The question now is at which pressure the density of GaIn3Se2S2 (P3m1) reaches 5.2 g/cm³, to within 0.1 g/cm³. I answer it with PET-MAD-S 1.6+D3(BJ) calculations in UPET. Keep in mind that the only settings I am able to compute are 0, 1.5, 3 and 6 GPa.

To start, I take 6 GPa and get 5.7 g/cm³. The current result is too high. I use the fact that pressure raises the density, so 1.5 GPa is the natural next step. It gives 5.2 g/cm³. That is within the tolerance, so I stop here.